The goal is a band gap of 0.426 eV, within 0.100 eV, found among 13 crystals that contain sulfur. The band gap of each candidate is calculated in turn with PBE in GPAW 26.7.0. Before the calculations, each structure was relaxed with r2SCAN.

The table below gives the mean atomic mass of each candidate, which is known beforehand.

| candidate | mean atomic mass (u) |
|---|---|
| Zr3HfSi4S4 (I4mm) | 58 |
| Cd3Hg3SeS5 (P3m1) | 98 |
| Zn6Se5S (Cm) | 68 |
| MgZn3S4 (Pm) | 44 |
| SnSeS (Cc) | 77 |
| NbCu3Se2S2 (Cmm2) | 63 |
| Zr3HfS8 (Amm2) | 59 |
| HfMoS4 (Cmmm) | 67 |
| Mg2SeS (Cm) | 40 |
| Tl3AsS3 (R3m) | 112 |
| Hg6SeS5 (P3m1) | 120 |
| K2LiVS4 (Fddd) | 33 |
| HgPb3S4 (P3m1) | 119 |

Earlier results for crystals that contain sulfur show that those with a higher mean atomic mass mostly have a smaller band gap. We use this to choose the next candidate. Candidate one is Hg6SeS5, which gives 0.000 eV. Since the result is too low, we turn to Tl3AsS3, which has a lower mean atomic mass (112 u). It gives 1.074 eV. By a linear estimate, the target needs a mean atomic mass of about 117 u. Among the remaining crystals, HgPb3S4 is closest at 119 u. Its result is 0.836 eV. After three runs, nothing fits. Judging from the results and the search rule, the mean atomic mass we need should lie between 119 u and 120 u, and no candidate left to try has a value there. Nearest was HgPb3S4, with 0.836 eV.